The task is to find a crystal with a formation energy of −2.16 eV/atom, within 0.06 eV/atom. There are 9 crystals that contain magnesium to choose from. We calculate them one by one with MACE-MPA-0 in MACE.

We already have the volume per atom for all candidates from earlier calculations. They are listed below.

| candidate | volume per atom (Å³) |
|---|---|
| Mg2Zn2TeSe3 (R3m) | 27.2 |
| Mg3CdTe3Se (Pmm2) | 33.1 |
| MgZnSn4O10 (Amm2) | 13.5 |
| Li4MgPbO4 (C2/m) | 12.1 |
| MgHf4Al6Au (C2/m) | 17.9 |
| NaMg4As2P (P4/mmm) | 24.2 |
| MgZnSiS4 (Imma) | 19.0 |
| CaMgGe4O10 (P1) | 11.4 |
| MgSnO3 (Pca2_1) | 11.3 |

Among crystals that contain magnesium, a larger volume per atom mostly goes with a higher formation energy. Earlier results show this. It guides our choice.

1. We begin with Mg3CdTe3Se and obtain −0.86 eV/atom.
2. The result is too high. A crystal with a smaller volume per atom should help. We choose MgZnSiS4, at 19.0 Å³, and get −0.71 eV/atom.
3. This goes against our guide. The result for MgZnSiS4 is further from the target. Clearly the volume per atom does not decide everything. The search goes on. Since the value is too high, CaMgGe4O10 is tried next, having a smaller volume per atom of 11.4 Å³. It yields −2.15 eV/atom.

That is close enough. CaMgGe4O10 gives −2.15 eV/atom, which matches the target of −2.16 eV/atom.